# Matching a required density within crystals of space group Immm

Candidates are taken from 13 crystals of space group Immm and calculated one by one with Quantum ESPRESSO at the PBEsol level, until one has a density within 0.300 g/cm³ of 10.237 g/cm³. Mean atomic mass is already known for each candidate:

| candidate | mean atomic mass (u) |
|---|---|
| Sc3NiC4 | 30 |
| Hf2TiC3 | 73 |
| Ba3Al2In2 | 99 |
| TaNb2P3 | 77 |
| Sc3RuC4 | 35 |
| ZrV2N3 | 39 |
| TiNbV2O8 | 31 |
| Au2Pt | 196 |
| Zr2GeSnO8 | 42 |
| Ba3Se2S | 100 |
| Ta2NbC3 | 82 |
| CuPb2O3 | 88 |
| TiSi3O8 | 22 |

The choice of the next candidate follows a trend seen in earlier results for crystals of space group Immm: a higher mean atomic mass mostly comes with a higher density.

The first candidate is TiSi3O8. Its density is 4.237 g/cm³. Below target. A candidate with a higher mean atomic mass is taken: Ta2NbC3, mean atomic mass = 82 u, giving 12.381 g/cm³. Linear estimate from the last two results: mean atomic mass ≈ 66 u. Nearest remaining candidate: Hf2TiC3 (73 u), result 10.595 g/cm³. Since the value is above the target, Zr2GeSnO8 is chosen for its lower mean atomic mass (42 u). Result: 5.884 g/cm³. Status: no match. Expected mean atomic mass range, from the results so far and the search rule: 42 u to 73 u. Untried candidates in that range: none. Closest result: Hf2TiC3, with 10.595 g/cm³.